At which share of Sb replaced by As does the density of AlGa2InSb4 (Cm) reach 5.08 g/cm³, within 0.01 g/cm³? This is answered by calculations with SevenNet-l3i5 in SevenNet. Calculations are available only at the following settings: 0, 25, 50, 75 and 100 %.

Starting at 25 %, the result is 5.03 g/cm³. The result falls short of the target. With only one run the direction is unclear, so 75 % is tried as a second point and gives 4.91 g/cm³.

Assuming a straight-line dependence through the last two runs, the target would be met at about 4 %. At 0 %, the nearest available setting, the result is 5.08 g/cm³. This value satisfies the tolerance, so the protocol stops at this point.